Sought here is the biaxial strain in the (001) plane at which ZrHfCl8 (P2) attains a density of 3.394 g/cm³, within 0.006 g/cm³, as calculated with r2SCAN+D3(BJ) in VASP. For this search, the permitted settings are -0.75, 0, +0.75 and +1.5 % and no others.

With the first setting, +1.5 %, the value is 3.314 g/cm³. Because stretching a crystal usually lowers its density, a value that is too low calls for a move toward +0.75 %. The run there gives 3.355 g/cm³. A straight line through the last two runs reaches the target at about +0.04 %. The nearest available setting is 0 %, which gives 3.396 g/cm³. With this, the search is complete after three runs.